Finding the number of layers that gives WSeS (P-3m1) a wanted minimum direct gap

At which number of layers does the minimum direct gap of WSeS (P-3m1) reach 1.211 eV, within 0.002 eV? We answer this with PBE+D3(BJ) calculations in VASP. Keep in mind that runs can be done at 1, 2, 3 and 5 layers and nowhere in between.

The first run, at 3 layers, gives 1.205 eV. The value is too low. With only one run we cannot yet tell which direction raises it, so a second run follows at 1 layer: 1.814 eV. Now the target is enclosed by the runs at 1 layer and 3 layers. Between them we pick 2 layers, which gives 1.211 eV. This meets the target within the tolerance, and the search ends.